**Selection of a crystal by minimum direct gap from crystals that contain nitrogen**

Which of 10 crystals that contain nitrogen comes to a minimum direct gap of 1.871 eV, within 0.200 eV, was determined through successive HSE06 calculations in PySCF, one candidate per run. All calculations start from geometries that had been relaxed with rev-vdW-DF2.

The candidates are listed below together with their known mean atomic masses.

| candidate | mean atomic mass (u) |
|---|---|
| AlN (P-6m2) | 20.49 |
| B2AsN (P-6m2) | 27.64 |
| BN (P6_3/mmc) | 12.41 |
| BN (P-6m2) | 12.41 |
| BN (zinc blende) | 12.41 |
| AlN (P6_3/mmc) | 20.49 |
| GaN (P6_3/mmc) | 41.87 |
| AlBN2 (P-6m2) | 16.45 |
| Al2PN (P-6m2) | 24.74 |
| GaN (P-6m2) | 41.87 |

For crystals that contain nitrogen, earlier calculations indicate that the minimum direct gap is mostly smaller where the mean atomic mass is higher. The search made use of this.

The first candidate is AlBN2, whose minimum direct gap comes out as 3.493 eV.

The result lies above the target, and the search moves to a higher mean atomic mass. For AlN (P-6m2) (20.49 u) the calculation yields 2.872 eV.

A straight line through the last two results puts the target at a mean atomic mass of about 27.00 u. Of the remaining candidates, B2AsN comes closest with 27.64 u, and it gives 0.791 eV.

Drawing a straight line through the last two points suggests a mean atomic mass of roughly 23.93 u, and Al2PN, at 24.74 u, is the closest candidate left. Its value is 1.787 eV.

After four runs, Al2PN gives 1.787 eV, which satisfies the target.